Sought: the biaxial strain in the (001) plane at which the volume per atom of Zr2Ti2NbN5 (C2/m) reaches 10.72 Å³, within 0.02 Å³. This is answered by calculations with PET-MAD-S 1.6 in UPET 0.3.1. Calculations are possible at -3, -2, -1 and 0 % and at no other setting.

The first run is made at 0 %. Result: 10.85 Å³. The value so far is too high. Since stretching a crystal usually gives it more volume, -2 % was run next. It gave 10.58 Å³. A straight line through the last two runs reaches the target at about -1.0 %. The nearest available setting, -1 %, gives 10.72 Å³. This is within the tolerance of the target, and the search ends.